The aim is a mean nearest-neighbour distance of 2.814 Å for SbSeI (Pnma), with a tolerance of 0.005 Å. The required share of Se replaced by S is located by a series of PBE+D3(BJ) calculations in GPAW 26.7.0. The settings considered here are restricted to 0, 25, 50, 75 and 100 %.

At 100 %, a value of 2.709 Å is obtained. The first calculation used the setting at one end of the range and gave a value below the target. The search was accordingly restricted to the remaining side, where 75 % yielded 2.736 Å. From a straight line through the two most recent results, the target is expected at about 3 %. The run is made at 0 %, the nearest available setting, and gives 2.816 Å. With this value, the target of 2.814 Å is met within the tolerance, so the search was ended after three runs.

All runs described above are listed in the table below in the order in which they were performed.

| share replaced (%) | mean nearest-neighbour distance (Å) |
|---|---|
| 100 | 2.709 |
| 75 | 2.736 |
| 0 | 2.816 |